Which of these 12 silicon-doped crystals has a substitution energy of 1.03 eV, within 0.20 eV? We calculate the substitution energy for one candidate at a time, using PBEsol in the unnamed code.

Earlier calculations give us the change in volume per atom of every candidate, listed here:

| candidate | crystal structure | defect | change in volume (%) |
|---|---|---|---|
| Ba3SnO | Pm-3m | Si-doped, cell of 35 atoms | -0.8 |
| Nb5C2N3 | P-6m2 | Si-doped, cell of 40 atoms | 2.5 |
| Sc2AlInO6 | R3 | Si-doped, cell of 40 atoms | 0.6 |
| In3AgP2Se2 | P-4m2 | Si-doped, cell of 32 atoms | 0.2 |
| CdSe | wurtzite | Si-doped, cell of 36 atoms | -0.1 |
| Rh | fcc | Si-doped, cell of 27 atoms | -0.4 |
| Sc3Ga2InN6 | Cm | Si-doped, cell of 24 atoms | -1.9 |
| BeSnAs2 | I-42d | Si-doped, cell of 32 atoms | -1.9 |
| CaC2 | C2/m | Si-doped, cell of 72 atoms | 0.6 |
| Ti8C5 | R-3m | Si-doped, cell of 26 atoms | 3.7 |
| RuO2 | P4_2/mnm | Si-doped, cell of 24 atoms | 5.0 |
| Sc2Ge2O7 | C2/m | Si-doped, cell of 33 atoms | -1.7 |

Earlier results tell us something useful about silicon-doped crystals: when the change in volume per atom is larger, the substitution energy is mostly higher as well. This guides which candidate we pick.

First we calculate Si-doped Nb5C2N3 and get a substitution energy of 3.05 eV.

To bring the value down, we go to a crystal with a smaller change in volume per atom: Si-doped Sc2AlInO6, at 0.6 %. This gives 2.68 eV.

Too high. So we look for a smaller change in volume per atom and choose Si-doped Ba3SnO, at -0.8 %. Its result is 1.26 eV.

The value is above the target. We move to a smaller change in volume per atom and pick Si-doped Sc2Ge2O7, with -1.7 %, which gives -3.49 eV.

Here the search comes to an end without a hit. To see why, look at the range: based on what we have computed and the rule behind the search, the change in volume per atom should sit between -1.7 % and -0.8 %. Every candidate still left lies outside it. Of the crystals we did compute, Si-doped Ba3SnO came closest, with 1.26 eV.